## Control of the Grüneisen parameter of Li2S (antifluorite) by pressure

The aim was to find the pressure that brings the Grüneisen parameter of Li2S (antifluorite) to 0.868, within 0.020. The calculations used PBEsol in Quantum ESPRESSO. No setting other than 0, 5, 10, 15 and 20 GPa is accessible to the calculations.

The initial run at 0 GPa resulted in 1.222. Starting at the limit of the range, the first run gave too high a value. The remaining settings all lie on one side of it. Of these, 10 GPa comes next. Its run gives 0.998.

From the last two runs, a linear estimate puts the target at about 15.8 GPa. The run at the nearest setting, 15 GPa, yielded 0.935. The last two runs define a straight line that meets the target at roughly 20.3 GPa. The nearest setting we could use was 20 GPa, and it gave 0.882. This meets the tolerance. In total, the search required four runs.